Calculations with HSE06 in VASP 6.6.1 are used to find a biaxial strain in its plane for ZnWO4 (single layer). At that setting, the minimum direct gap should equal 5.332 eV within 0.010 eV. The geometries were not relaxed with the same method. They had been relaxed with PBEsol in advance. The choice of setting is limited. A run can be made at -1, 0, +1 and +2 % only.

We begin at +2 %. The result is 5.104 eV. The value from the first run is too low. That run used the outermost setting, so nothing lies further in that direction. We therefore turn to +1 %, and obtain 5.170 eV. A straight line through the last two runs reaches the target at about −1.5 %. The nearest available setting is −1 %. It gives 5.329 eV. This lies within the tolerance of the target, so the search ends.

The runs described so far are gathered in the table below, in their original order.

| strain (%) | minimum direct gap (eV) |
|---|---|
| 2 | 5.104 |
| 1 | 5.170 |
| −1 | 5.329 |